Target: volume per atom of LaCrAsO (P4/nmm) at 17.44 Å³ ± 0.05 Å³. Variable: pressure. Method PET-OMat-S, program UPET. Runs are available only at 0, 1.5, 3 and 4.5 GPa.

Start at 0 GPa. Result: 18.45 Å³. Value so far is too high. Since pressure lowers the volume per atom, the next setting is 1.5 GPa, which gives 18.13 Å³. Estimate by straight line: 4.7 GPa. Next run at 4.5 GPa: 17.42 Å³. The result is close enough to 17.44 Å³. Search ends.

For reference, the runs in the order performed:

| pressure (GPa) | volume per atom (Å³) |
|---|---|
| 0 | 18.45 |
| 1.5 | 18.13 |
| 4.5 | 17.42 |